The aim is to find the biaxial strain in the (0001) plane at which GaAlAs2 (P3m1) has a minimum direct gap of 1.338 eV (within 0.030 eV), using HSE06@PBE calculations carried out with GPAW. The geometries used here come from an earlier relaxation with r2SCAN. Runs are restricted to 0, +1.2, +2.4 and +3.6 %.

The search begins at 0 %, where the result is 1.750 eV. At the outermost setting the value already exceeded the target, which leaves settings on one side only. Of these, +1.2 % is run next, with a result of 1.553 eV. Joining the last two runs by a straight line gives an estimate of about +2.5 %, and the closest setting that can be used, +2.4 %, gives 1.329 eV. Since this is within the tolerance, no further runs are needed, and the search is complete after three runs.